**Finding the right pressure for a chosen lattice parameter a in V (bcc)**

We set out to find which pressure gives V (bcc) a lattice parameter a of 2.943 Å, within 0.002 Å, by calculating with PBEsol in SIESTA 5.4.2. The choice is limited, as the calculations can be carried out only at 0, 2.5, 5, 7.5 and 10 GPa.

The opening run is made at 0 GPa and returns 2.966 Å. Because pressure usually shortens the lattice parameters, a value that is too high points towards 5 GPa. Running that setting yields 2.943 Å. Close enough to the target of 2.943 Å, that result ends the search.